In this example, the question is which of 15 crystals that contain barium has a transverse speed of sound of 1.6 km/s, within 0.1 km/s. We calculate the transverse speed of sound for one candidate at a time, using r2SCAN in VASP. To guide the choice, the table below gives the known mean atomic mass for every candidate.

| candidate | structure | mean atomic mass (u) |
|---|---|---|
| BaTe | rock salt | 132 |
| Ba3P | P6_3/mcm | 111 |
| BaTiO3 | cubic perovskite | 47 |
| BaAuBi | P6_3/mmc | 181 |
| BaWO3 | cubic perovskite | 74 |
| BaNb2PbO6 | Fm-3m | 63 |
| BaSrHf2O6 | P4/mmm | 68 |
| BaTaO3 | cubic perovskite | 73 |
| Ba3GeO | Pm-3m | 100 |
| BaCaZr2O6 | P4/mmm | 46 |
| BaCaNb2O6 | Fm-3m | 46 |
| BaCaSn2O6 | Fm-3m | 51 |
| BaNbPO2 | P4/mmm | 59 |
| BaGeO3 | cubic perovskite | 52 |
| BaGeF6 | R-3m | 40 |

Earlier results for crystals that contain barium show that those with a higher mean atomic mass mostly have a lower transverse speed of sound. We can use this to guide the choice.

1. First on the list is BaSrHf2O6, which gives a transverse speed of sound of 3.7 km/s.
2. Because the result is too high, we choose BaTe, whose mean atomic mass of 132 u is higher. Its result is 1.9 km/s.
3. That is too high, so next is a crystal with a higher mean atomic mass: BaAuBi, at 181 u. It gives 1.6 km/s.

Here we have found the crystal we wanted, after three runs.